Which of the crystals of two elements has the wanted effective hole mass

We search 13 crystals of two elements for an effective hole mass of 1.05 mₑ, within 0.06 mₑ. Candidates are calculated one by one with PBEsol in the unnamed code. The band gap of every candidate is known from earlier calculations. The table lists them.

| candidate | band gap (eV) |
|---|---|
| SnC7 (P-43m) | 1.317 |
| Be2C (antifluorite) | 1.077 |
| Si3Ge5 (P-43m) | 0.299 |
| HgP4 (P2_1/c) | 0.433 |
| Mg3P2 (P-3m1) | 1.121 |
| Cu2S (Pn-3m) | 1.337 |
| SiO2 (Pbcn) | 5.628 |
| In2S3 (Cc) | 1.532 |
| SrF2 (Pnma) | 7.189 |
| SiGe5 (Imm2) | 0.302 |
| AlAs (zinc blende) | 1.344 |
| CO2 (P2_1/c) | 6.280 |
| Sc2Se3 (C2/m) | 0.639 |

A guide for crystals of two elements: when the band gap is larger, the effective hole mass is mostly larger. Earlier results show this.

The first candidate is HgP4. Its effective hole mass comes out as 0.24 mₑ. That is too low. So we take a crystal with a larger band gap: In2S3, at 1.532 eV. It gives 0.60 mₑ. Since the value is too low, the next candidate has a larger band gap. That is SiO2, with 5.628 eV. Its result is 1.03 mₑ. So this crystal is the one. The search took three runs.